The task is to find the pressure that brings the mean nearest-neighbour distance of TiSnPb2O6 (P4/mmm) to 2.091 Å, within 0.001 Å, using LDA in SIESTA. Our options for the calculation are 0, 3, 6 and 9 GPa. Any answer has to be one of these.

We start at 0 GPa and get 2.119 Å. With the value too high, and given that pressure usually brings the atoms closer together, the next setting to try is 6 GPa. It gives 2.100 Å. A linear estimate from the last two runs points to about 8.8 GPa. Taking the nearest available setting, 9 GPa, we get 2.091 Å. So we are within the tolerance of the target and can stop here.